Using GPAW with PBE, we search for the pressure at which AgIrW2 (Pmm2) has a lattice parameter c of 4.9604 Å, to within 0.0040 Å. Runs can be done at 0, 3, 6 and 12 GPa, but not at any setting in between or beyond.

We start at 12 GPa and get 4.8858 Å. So far the value is too low. Since pressure usually shortens the lattice parameters, the next setting to try is 3 GPa, which gives 4.9399 Å. Drawing a straight line through the last two points puts the target near -0.4 GPa, so we run at 0 GPa, the closest setting available, and get 4.9603 Å. That meets the target of 4.9604 Å. The search is complete after three runs.